**Which strain along [1-100] under uniaxial stress gives HfWN2 (P-6m2) the transverse strain we want**

The question is at which strain along [1-100] under uniaxial stress the transverse strain of HfWN2 (P-6m2) reaches 1.113 %, within 0.100 %. I answered it with r2SCAN calculations in VASP. I can only run it at -3, -1.5, +1.5 and +3 %.

Starting at -1.5 %, I got 0.509 %. The current value is too low. The relevant fact here is that a crystal that is stretched in one direction usually shrinks across it. Following it, the next setting is -3 %. That run gives 1.064 %. This is close enough to 1.113 %. The search ends after two runs.